The aim was to find the pressure at which the Fermi velocity of YNbCS (R3m) reached 3.254 ×10⁵ m/s, within 0.010 ×10⁵ m/s. Each run was a PBE calculation in FLEUR MaX-R8.1. The crystal structures had been relaxed with r2SCAN before these calculations. The calculations could be set up only at the following settings: 0, 1.5, 3 and 6 GPa.

A first run was made at 0 GPa, giving 3.149 ×10⁵ m/s. Starting from an extreme setting gave a value that was too low. With every remaining setting on one side, 3 GPa was tried next, and the result was 3.256 ×10⁵ m/s.

That value was close enough to 3.254 ×10⁵ m/s, and the search stopped there, having taken two runs. An interpolation between the results placed exactly 3.254 ×10⁵ m/s at about 2.94 GPa.